Which of the 9 crystals of three elements has a maximum zone-centre phonon frequency without LO shift of 404.5 cm⁻¹, within 9.0 cm⁻¹? To answer this, candidates were calculated one after another with PBE+D3(BJ) in the unnamed plane-wave code. For each candidate the mean atomic mass is already available, and the values are listed below.

| candidate | structure | mean atomic mass (u) |
|---|---|---|
| Cd2AsCl | P3m1 | 83.80 |
| ReMoS4 | Pmmn | 68.40 |
| TaSnSe4 | P-3m1 | 102.59 |
| TaWS4 | Pmma | 82.17 |
| HfSnS4 | P2/m | 70.91 |
| TaSbBr8 | P2/m | 94.19 |
| HfTiCl8 | P2 | 51.00 |
| HgPbI4 | R-3m | 152.56 |
| Bi3SbSe6 | R-3m | 122.25 |

Earlier data for crystals of three elements suggest that the mean atomic mass and the maximum zone-centre phonon frequency without LO shift vary in opposite directions: where the mean atomic mass is higher, the maximum zone-centre phonon frequency without LO shift is mostly lower. The choice of candidates followed this pattern. We began with HfTiCl8, for which the maximum zone-centre phonon frequency without LO shift was calculated to be 440.3 cm⁻¹. To lower the value, a candidate with a higher mean atomic mass was selected. ReMoS4, with 68.40 u, gave 403.0 cm⁻¹. As the value lies within the tolerance, this is the crystal sought, found after two runs.